Which of 9 crystals of space group P3m1 that contain copper has a Fermi velocity of 9.3 ×10⁵ m/s, within 0.3 ×10⁵ m/s? Candidates are calculated one at a time with PBEsol in GPAW. The mean atomic mass is available for all candidates and appears in the following table.

| candidate | mean atomic mass (u) |
|---|---|
| CuSbSe2 | 85.8 |
| GaCu | 66.6 |
| CuSbTe2 | 110.1 |
| InCuAuSn | 123.5 |
| CoCuAgIr | 105.6 |
| Cu2NCl | 44.1 |
| CuSbS2 | 62.4 |
| NiCuIr | 104.8 |
| CuAgAuSn | 121.8 |

For crystals of space group P3m1 that contain copper, earlier results link the mean atomic mass to the Fermi velocity. Those with a higher mean atomic mass mostly have a higher Fermi velocity. The search makes use of this trend.

For NiCuIr, the first candidate, the Fermi velocity is 2.8 ×10⁵ m/s.

The value lies below the target. The next choice is InCuAuSn, with a higher mean atomic mass of 123.5 u. It gives 10.8 ×10⁵ m/s.

Drawing a straight line through the last two results gives a mean atomic mass near 120.0 u. CuAgAuSn, with a mean atomic mass of 121.8 u, is the nearest candidate left and yields 9.2 ×10⁵ m/s.

This crystal is the one that was sought. Its value matches the target of 9.3 ×10⁵ m/s within the tolerance.